The aim was a volume per atom of 9.06 Å³ for Si3SnO8 (Immm), within 0.02 Å³, by varying the biaxial strain in the (001) plane. Calculations used PBE in GPAW. Only -3, -2, -1 and 0 % are available as settings for the runs.

We started at 0 %. This gives 9.21 Å³. The current result is too high. Because stretching a crystal usually gives it more volume, the search moved to −2 %, which gave 8.90 Å³. A straight line through the last two runs points to about −1.0 %. The run at −1 %, the nearest setting, gives 9.06 Å³. The target was 9.06 Å³, and this result is within the tolerance. The search ended after three runs.

Each run from the steps above is given in the table below, in the order performed.

```
strain (%)	volume per atom (Å³)
0	9.21
-2	8.90
-1	9.06
```